Goal: the strain along [1-100] under uniaxial stress at which the band gap of Zn2CdS3 (P3m1) reaches 1.460 eV, within 0.007 eV. Calculations use revPBE+D3(BJ) in GPAW 26.7.0. Geometry relaxation was done separately, using r2SCAN. The available settings are -3.6, -2.4, -1.2 and 0 %. No others can be run.

Run 1, at 0 %: 1.554 eV.

Run one was at an extreme setting. The value was above the target. Only one direction is left to search. −1.2 % was tried next. Result: 1.510 eV.

A straight line through the last two runs reaches the target at about −2.6 %. The nearest available setting is −2.4 %. It gives 1.462 eV.

This is close enough. The search is complete after three runs.